Problem: at which biaxial strain in the (0001) plane does the minimum direct gap of AlGaIn2O6 (R3) reach 4.39 eV, within 0.02 eV? Calculations with PBE0@PBE in GPAW answer this. All structures come from an earlier relaxation with PBE, a different method. Only the following settings are available: -3, -2, -1 and 0 %.

Starting at 0 %, the result is 4.22 eV. Result of the first run: too low, at an extreme setting. That leaves the settings on one side only. Next: −2 %, which gives 4.42 eV. The target lies between the results at −2 % and 0 %, so −1 %, between the two, comes next and gives 4.33 eV. The target of 4.39 eV lies between the results for −2 % and −1 %, which are neighbouring settings, but neither result is within the tolerance. The closest is −2 %, with 4.42 eV. A straight line between the two results reaches the target at about −1.7 %.

Listed below, in order of execution, are the runs described so far.

| strain (%) | minimum direct gap (eV) |
|---|---|
| 0 | 4.22 |
| −2 | 4.42 |
| −1 | 4.33 |